Among 12 crystals that contain silicon, we look for an effective hole mass of 0.8 mₑ, allowing 0.1 mₑ. Candidates are calculated one after another with SCAN in VASP 6.6.1. All structures had been relaxed with PBEsol before these calculations. The table below lists the band gap for every candidate, taken from earlier calculations.

<table>
<tr><th>candidate</th><th>band gap (eV)</th></tr>
<tr><td>Mg2SiO4 (P-3m1)</td><td>5.47</td></tr>
<tr><td>ZrSiO4 (I4_1/a)</td><td>4.82</td></tr>
<tr><td>SiGeO4 (P6_3)</td><td>4.97</td></tr>
<tr><td>SiGePb2O8 (Pm)</td><td>0.39</td></tr>
<tr><td>Si3CO8 (C2/m)</td><td>3.60</td></tr>
<tr><td>SiSn3O8 (Pmm2)</td><td>1.89</td></tr>
<tr><td>Si2PbN4 (Cc)</td><td>1.16</td></tr>
<tr><td>ZrSiC2 (R3m)</td><td>1.27</td></tr>
<tr><td>SiSnSe4 (C2)</td><td>1.27</td></tr>
<tr><td>Hf5SiN8 (F-43m)</td><td>1.40</td></tr>
<tr><td>Si5Ge3 (Cm)</td><td>0.76</td></tr>
<tr><td>Si5Ge2Sn (Cm)</td><td>0.52</td></tr>
</table>

Since earlier results for crystals that contain silicon mostly pair a larger band gap with a larger effective hole mass, we choose candidates accordingly.

Starting with Si5Ge2Sn, we obtain an effective hole mass of 0.2 mₑ. The result is below the target. Next is Hf5SiN8, with a larger band gap of 1.40 eV, giving 0.7 mₑ. This is the crystal we were after, which completes the search.